Finding the pressure that gives AlAg (Cmmm) the wanted lattice parameter b

We look for the pressure that brings the lattice parameter b of AlAg (Cmmm) to 4.9935 Å, to within 0.0100 Å, calculating with r2SCAN in GPAW 26.7.0. The settings available for the runs were 0, 2.5, 5 and 10 GPa, and no others.

We start at 0 GPa, which gives 5.0527 Å. The value so far is too high. Since pressure usually shortens the lattice parameters, the next setting should lie on the side that corrects this, so we try 5 GPa, which gives 4.9408 Å. Drawing a straight line through the last two results, we expect the target at about 2.6 GPa. The nearest setting we can use is 2.5 GPa. It gives 4.9925 Å. That is close enough to the target of 4.9935 Å, and the search stops after three runs.